For GeSe (single layer), the electron affinity depends on the biaxial strain in its plane. We look for the setting that gives 3.46 eV, within 0.01 eV, using PBEsol in GPAW 26.7.0. The choice is restricted. Runs are possible at 0, +0.5, +1 and +1.5 %, and not at values in between.

The first run, at 0 %, gives 3.44 eV.
The opening run, at one extreme of the settings, fell short of the target. Because of this, only settings on one side are left. We try +0.5 % next and obtain 3.46 eV.
The result lies within the tolerance, so no further runs are needed.